Matching a wanted density among crystals of two elements

Which of 12 crystals of two elements has a density of 8.72 g/cm³, within 0.30 g/cm³? We calculate the density for one candidate at a time, with EAM in LAMMPS 22 Jul 2025.

Here are the candidates with their mean atomic mass, which is already known.

<table>
<tr><th>candidate</th><th>structure</th><th>mean atomic mass (u)</th></tr>
<tr><td>ZrCu</td><td>P4/nmm</td><td>77.4</td></tr>
<tr><td>Au2Pb</td><td>cubic Laves</td><td>200.4</td></tr>
<tr><td>TiAu</td><td>Pmma</td><td>122.4</td></tr>
<tr><td>TaPd</td><td>R-3m</td><td>143.7</td></tr>
<tr><td>AgAu6</td><td>C2/m</td><td>184.2</td></tr>
<tr><td>TaNi3</td><td>I4/mmm</td><td>89.3</td></tr>
<tr><td>Fe5Ni</td><td>Cmmm</td><td>56.3</td></tr>
<tr><td>WMo2</td><td>P-3m1</td><td>125.2</td></tr>
<tr><td>FeNi3</td><td>P-6m2</td><td>58.0</td></tr>
<tr><td>Ni3Pt</td><td>P4/mmm</td><td>92.8</td></tr>
<tr><td>Cu6Ag</td><td>C2/m</td><td>69.9</td></tr>
<tr><td>AlNi</td><td>P6/mmm</td><td>42.8</td></tr>
</table>

A rule of thumb guides the next pick. In earlier results for crystals of two elements, those with a higher mean atomic mass mostly have a higher density.

The first candidate is Cu6Ag. Its density comes out at 9.15 g/cm³. That is too high. So the next crystal should have a lower mean atomic mass. We pick FeNi3, with 58.0 u. It gives 8.64 g/cm³. That matches the target of 8.72 g/cm³. The search ends here, after two runs.